Picking out one of the crystals of four elements by its band gap

Goal: find a crystal among 10 crystals of four elements with a band gap of 2.36 eV ± 0.10 eV. Each candidate gets its own RPBE run in Quantum ESPRESSO. The geometries used here were relaxed with PBE first.

Here is the known mean atomic mass for every candidate:

| candidate | structure | mean atomic mass (u) |
|---|---|---|
| ZnCd3SeS3 | Amm2 | 72.2 |
| TiGeAs2O | P2_1 | 57.3 |
| TaNbAsP | Imm2 | 94.9 |
| BaLa3Sb3S | P-6m2 | 118.9 |
| Sr2ZrSnO6 | P4/mbm | 48.1 |
| MgZnSi2O6 | R3 | 24.2 |
| TiTaSiGe | Pmm2 | 82.4 |
| Na2TaNbO6 | R3 | 41.6 |
| Ga3InB4O12 | R32 | 28.0 |
| Cu2MoSnS6 | R3 | 53.4 |

Earlier results for crystals of four elements show that those with a higher mean atomic mass mostly have a smaller band gap. That guides which candidate to try.

First candidate: Cu2MoSnS6. Its band gap comes out at 0.00 eV. The result is below the target, so the next candidate should have a lower mean atomic mass. MgZnSi2O6 has 24.2 u and comes out at 4.50 eV. A linear estimate from the two most recent results suggests a mean atomic mass of approximately 38.1 u. The nearest remaining candidate is Na2TaNbO6, with 41.6 u, which yields 2.80 eV. A straight line through the last two results puts the target at a mean atomic mass of about 46.1 u. Among the remaining candidates, Sr2ZrSnO6 comes nearest, at 48.1 u. It gives 2.74 eV. Nothing found after four runs. The goal was 2.36 eV, and the results point to a mean atomic mass somewhere between 48.1 u and 53.4 u. No candidate left to try sits in that range. The nearest value came from Sr2ZrSnO6, with 2.74 eV.